Reaching a target density for CaLi2GeO4 (I-42m) by varying the biaxial strain in the (001) plane

This section asks which biaxial strain in the (001) plane gives CaLi2GeO4 (I-42m) a density of 3.361 g/cm³, within 0.005 g/cm³. Each run is a PBE calculation in CP2K 2026.2. The calculations are limited to a fixed set of settings, namely 0, +1.5, +3 and +4.5 %.

The first run, at 0 %, gives 3.462 g/cm³. It is well established that stretching a crystal usually lowers its density. With the current value too high, the sensible next choice is +3 %, and it yields 3.405 g/cm³.

A linear estimate through the two most recent results points to about +5.3 %. At +4.5 %, the nearest setting available, we get 3.360 g/cm³. Since this lies within the tolerance, no further runs are needed.